Calculations with PBE in VASP 6.6.1 are run on 12 phosphorus-doped crystals in turn. The aim is a change in volume per atom of 2.869 %. The tolerance is 0.300 %. Earlier calculations provide the starting data. The table lists the distance to the site's neighbours for each candidate.

| candidate | crystal structure | defect | mean distance to neighbours (Å) |
|---|---|---|---|
| CaSe | rock salt | P-doped, cell of 32 atoms | 2.9388 |
| InCu3O2 | R-3m | P-doped, cell of 24 atoms | 2.1731 |
| TiIrO4 | Pmmm | P-doped, cell of 24 atoms | 2.2468 |
| Pb6Te5Se | C2/m | P-doped, cell of 24 atoms | 2.9876 |
| MoSiC2 | P6_3mc | P-doped, cell of 32 atoms | 2.3747 |
| Si11Sn | Cm | P-doped, cell of 36 atoms | 2.4470 |
| Ge2Sn | P-3m1 | P-doped, cell of 24 atoms | 2.5283 |
| BaTiH2Se2 | Pmm2 | P-doped, cell of 24 atoms | 2.6961 |
| CdS | zinc blende | P-doped, cell of 32 atoms | 2.5200 |
| Si3Sn | R3m | P-doped, cell of 28 atoms | 2.4322 |
| K2Si2Pb2O7 | P-3 | P-doped, cell of 26 atoms | 2.3483 |
| YScTa2O8 | P2 | P-doped, cell of 24 atoms | 2.4552 |

Earlier results for phosphorus-doped crystals show that those with a larger distance to the site's neighbours mostly have a smaller change in volume per atom. This guides the choice of candidates.

The first candidate is P-doped TiIrO4. Its change in volume per atom comes out as 5.752 %.

The value exceeds the target. A crystal with a larger distance to the site's neighbours is chosen next: P-doped CdS, at 2.5200 Å. It gives 0.053 %.

The last two results define a straight line in distance to the site's neighbours. This line meets the target near 2.3850 Å. P-doped MoSiC2 is nearest to that, at 2.3747 Å, and gives 2.686 %.

This crystal meets the tolerance. The search among candidates is complete.